Share of In replaced by Ga needed for a chosen lattice parameter a in ScIn3O6 (R3)

The aim here is to find the share of In replaced by Ga at which ScIn3O6 (R3) has a lattice parameter a of 5.5033 Å, to within 0.0200 Å. The runs were done with PBE in Quantum ESPRESSO. Calculations are available only at the following settings: 0, 33.3, 66.7 and 100 %.

Starting from 100 %, the first result is 5.1355 Å. The first run sat at one end of the available settings and its value came out too low. That leaves only the settings on one side, so the next run uses 33.3 %, which gives 5.3943 Å. A straight line through the last two runs reaches the target at about 5 %. The nearest available setting is 0 %, which gives 5.5084 Å. The search is finished: the result lies within the tolerance, reached in three runs.